The aim is an elastic constant C11 of 97.4 GPa, within 5.0 GPa, among 11 crystals that contain hydrogen. Each candidate gets its own PBE+D3(BJ) calculation in VASP 6.6.1.

Mean nearest-neighbour distances for each candidate, from earlier calculations:

```
candidate         mean nearest-neighbour distance (Å)
K3HI2 (P4/mmm)                                   3.09
CdH2O2 (P-3m1)                                   1.25
Na3HI2 (P4/mmm)                                  2.63
Ga3P3H2 (R3m)                                    1.89
CaH2 (fluorite)                                  2.32
SrH2 (fluorite)                                  2.52
LuH2 (fluorite)                                  2.15
CsH (CsCl type)                                  3.28
LaH2 (fluorite)                                  2.42
Ca2H2BrCl (P4mm)                                 2.50
CaMgHN (I4_1md)                                  2.20
```

Guiding the choice: in earlier results for crystals that contain hydrogen, those with a larger mean nearest-neighbour distance mostly had a lower elastic constant C11. First candidate: CaMgHN, with an elastic constant C11 of 184.1 GPa. The result lies above the target, so the search moves to a larger mean nearest-neighbour distance. K3HI2, at 3.09 Å, gives 20.5 GPa. A linear estimate from the last two results places the target near a mean nearest-neighbour distance of 2.67 Å. The closest remaining candidate is Na3HI2 (2.63 Å), which gives 30.1 GPa. The result lies below the target, so the search moves to a smaller mean nearest-neighbour distance. CaH2, at 2.32 Å, gives 97.7 GPa. That matches the target within tolerance, and the search ends with this crystal.